The question is which pressure gives Cd3Te2Se (P3m1) a density of 6.448 g/cm³, within 0.030 g/cm³. It was answered by calculations with LDA in VASP 6.6.1. Calculations are available only at the following settings: 0, 1.5, 3, 4.5 and 6 GPa.

A first calculation at 0 GPa yields 5.969 g/cm³. The value so far is too low. Since pressure raises the density, the next setting to try is 3 GPa, which gives 6.297 g/cm³.

A straight-line estimate through the last two runs lands at about 4.4 GPa. Since 4.5 GPa is the nearest available setting, that was run next, giving 6.442 g/cm³. This is within the tolerance of the target, so the search stops here after three runs.